The aim is to find, among 12 crystals of space group P4/m that contain oxygen, one whose band gap is 1.444 eV within 0.100 eV. Candidates are done one at a time, with PBEsol in VASP. The table below gives the formation energy of each candidate, taken from earlier calculations.

```
candidate	formation energy (eV/atom)
HfTiPb2O6	-2.53
Sr2ZrHfO6	-3.45
HfCd2SnO6	-1.95
Li2NbBiO6	-1.82
Sr4Ta2AlGaO12	-3.01
Sr4ZrHf2TiO12	-3.42
Sr2TiSnO6	-2.80
Sr2HfTiO6	-3.37
Sr2ZrPbO6	-2.59
Li2BiAsO6	-1.23
Sr4Zr2HfTiO12	-3.39
Li2VBiO6	-1.60
```

For crystals of space group P4/m that contain oxygen, earlier results link formation energy and band gap. A higher formation energy usually comes with a smaller band gap. The next candidate is chosen on this basis.

The first candidate is Sr2HfTiO6. Its band gap comes out at 2.382 eV.

The result lies above the target. Next is Sr2ZrPbO6, with a higher formation energy of -2.59 eV/atom. It gives 1.471 eV.

This is the crystal that was sought. The search ends.